Ionisation energy across films that contain lead: a search for a target value

Among 9 films that contain lead, we look for an ionisation energy of 3.734 eV within 0.100 eV, computing each candidate with PBE in Quantum ESPRESSO.

Earlier calculations give the band gap for every candidate, as the following table shows.

| candidate | crystal structure | film | band gap (eV) |
|---|---|---|---|
| Pb6SeS5(110) | P2/m | 11.1 Å | 0.869 |
| PbSbAsO6(11-20) | P312 | 7.8 Å | 2.451 |
| Ca2PbF6(10-10) | P-3m1 | 13.9 Å | 4.792 |
| Sn4PbTe2S3(11-20) | R3m | 8.6 Å | 0.957 |
| SrCdPbP2(0001) | – | 15 Å, Pb at the surface | 0.360 |
| Ge2SnPb(11-20) | P3m1 | 4.5 Å | 0.369 |
| SiPbC2(11-20) | P6_3mc | 6.8 Å | 0.481 |
| SrPbS2(001) | – | 12 Å, Pb at the surface | 1.463 |
| SiPb(11-20) | wurtzite | 4.4 Å | 0.458 |

Among films that contain lead, a larger band gap mostly goes with a higher ionisation energy, according to earlier results. We use this to pick the next candidate.

The first candidate is Ca2PbF6(10-10), and its ionisation energy comes out as 6.734 eV. The result lies above the target. We move to a smaller band gap and choose SrPbS2(001) (1.463 eV), which yields 4.703 eV. Too high. Next comes SrCdPbP2(0001), with a smaller band gap of 0.360 eV. We obtain 3.456 eV. A straight line through the last two results puts the target at a band gap of about 0.606 eV. Among the remaining candidates SiPbC2(11-20) comes nearest (0.481 eV), and it gives 3.695 eV. This crystal matches the target of 3.734 eV, and the search stops after four runs.